We looked for the pressure that brings the lattice parameter b of SnO (Cmc2_1) to 5.041 Å (tolerance 0.009 Å), calculating with PBE+D3(BJ) in VASP. Calculations can only be run at the following settings: 0, 0.5, 1 and 2 GPa.

At 0.5 GPa the result is 5.093 Å.
The current value is too high. As pressure usually shortens the lattice parameters, 2 GPa is the sensible next step, and it gives 4.965 Å.
The last two points, joined by a straight line, meet the target at about 1.11 GPa. We used 1 GPa, the nearest setting, which gives 5.047 Å.
This is close enough to 5.041 Å, and the search ends after three runs.